The task was to find the pressure at which the volume per atom of RbC8 (Fddd) reached 12.6 Å³, within 0.1 Å³. This was determined with PBE calculations in VASP 6.6.1. No runs could be made outside the settings 0, 4, 8 and 16 GPa.

A first calculation at 0 GPa returned 13.7 Å³.

Because pressure lowers the volume per atom, and because the value so far was too high, the search continued with 4 GPa. This run gave 12.7 Å³. The tolerance was met, and the search ended here.